Among 11 crystals that contain copper, we look for a longitudinal speed of sound of 4.363 km/s within 0.090 km/s. Candidates are run one after another with MACE-MPA-0 in MACE 0.3.16.

Below, every candidate appears with its known mean atomic mass.

```
candidate,structure,mean atomic mass (u)
Cu2GeTe3,Cm,97.09
BaCuRuAs2,I-4m2,90.36
KCuO,P4/mmm,39.55
AlNiCu2Ag,Pm,64.13
Cu5Pt,C2/m,85.47
AlInCu2O4,C2/m,41.61
Al2Ni2Cu3Pt3,Pm,94.72
AlCuO2,P3m1,30.63
Ni2CuRu,R3m,70.50
CuSiH2O4,Pm,19.71
Co4NiCu,Cm,59.66
```

Among crystals that contain copper, a higher mean atomic mass has mostly gone with a lower longitudinal speed of sound in earlier results, and the search uses this as a guide.

First up is CuSiH2O4: 6.069 km/s. Too high. Moving to a higher mean atomic mass, we try AlNiCu2Ag (64.13 u) and get 4.699 km/s. A linear estimate based on the last two results gives a mean atomic mass of about 75.02 u. Of the remaining crystals, Ni2CuRu is closest at 70.50 u, and its result is 5.798 km/s. With Ni2CuRu, the value moved away from the target despite the rule of thumb. Since mean atomic mass does not settle it alone, the search continues. With the result too high, we turn to Cu2GeTe3, which has a higher mean atomic mass (97.09 u). Result: 3.220 km/s. The linear estimate from the last two results is a mean atomic mass of about 85.30 u. Cu5Pt, with 85.47 u, is nearest among those left and gives 4.423 km/s. The search is therefore over: this crystal meets 4.363 km/s.